It was to be found at which strain along [11-20] under uniaxial stress the uniaxial stress of SiC (P3m1) comes to -14.67 GPa, within 1.00 GPa. For this, calculations were run with non-SCC DFTB in DFTB+. No runs can be made at settings other than -3, -1.5, +1.5 and +3 %.

A value of 6.15 GPa was obtained from the first run, at +1.5 %.

It is known that more stretching needs more tensile stress. With the current value too high, the search was therefore moved to -3 %, where -14.92 GPa was found.

The tolerance is met by this value, so the search was concluded.

From interpolation between the runs, about -2.95 % would be needed for exactly -14.67 GPa.